Finding the share of Li replaced by Na at which LiCl (rock salt) reaches a target Debye temperature

Calculations with PBEsol in VASP 6.6.1 are used to determine the share of Li replaced by Na at which the Debye temperature of LiCl (rock salt) equals 306.7 K, within a tolerance of 6.0 K. The setup permits calculations at 0, 25, 50, 75 and 100 %, and no other values can be chosen.

Starting at 75 %, the value comes out as 332.1 K. This lies above the target. A second run at 50 % is needed to establish the direction, and it gives 358.7 K.

A linear estimate from the last two runs places the target near 99 %. We therefore run at 100 %, the closest setting available, and obtain 310.0 K. With this value the target of 306.7 K is met within the tolerance, and the search is finished.